Finding the share of Os replaced by Ni that gives AlOs (CsCl type) a chosen mean nearest-neighbour distance

Using rSCAN in VASP, we look for the share of Os replaced by Ni that brings the mean nearest-neighbour distance of AlOs (CsCl type) to 2.543 Å, with a tolerance of 0.006 Å. The available settings are limited to 0, 25, 50, 75 and 100 %.

Our first try is at 75 %, which gives 2.514 Å. Since the value is too low and one run shows no direction, we add a run at 50 %. It comes out at 2.544 Å. The result is close enough to the target, so we are done after two runs. Between the runs, the value would pass exactly 2.543 Å at about 50.8 %, judging by interpolation.